To locate the biaxial strain in the (110) plane giving an effective electron mass of 0.737 mₑ (within 0.004 mₑ) for ZrO2 (P4_2/nmc), a series of PBE calculations was run in VASP 6.6.1. The grid of settings comprised -3.6, -2.4, -1.2 and 0 % only.

The search began at -1.2 %, where the value was 0.794 mₑ. As the first result lay above the target and its dependence on the setting was not yet known, the next run was made at 0 %. This gave 0.816 mₑ. From the last two points, a linear estimate put the target at roughly -4.3 %. The closest setting, -3.6 %, was used next and gave 0.735 mₑ. The target was met at -3.6 %, where the calculation gave 0.735 mₑ.